## Finding the biaxial strain in the (10-10) plane that gives ZnTe (P6_422) a chosen minimum direct gap

For ZnTe (P6_422), the question is which biaxial strain in the (10-10) plane brings the minimum direct gap to 0.38 eV within 0.01 eV. Calculations with PBEsol in Quantum ESPRESSO were used to find out. The calculations were limited to the settings -3, -2, -1 and 0 %. Any answer therefore refers to one of these values rather than to a point in between.

I started at 0 %, which gives 0.47 eV. The first run used the setting at one end of the available range, and the value it gave was too high. This meant that only the settings on one side of it were left to try, so the next run used −1 %, which gave 0.45 eV. The value moved towards the target without reaching it, so −2 % was tried next and gives 0.42 eV. A straight line through the last two runs reaches the target at about −3.3 %. The nearest available setting is −3 %, which gives 0.38 eV. The result is within the tolerance of the target, so the search finished after four runs.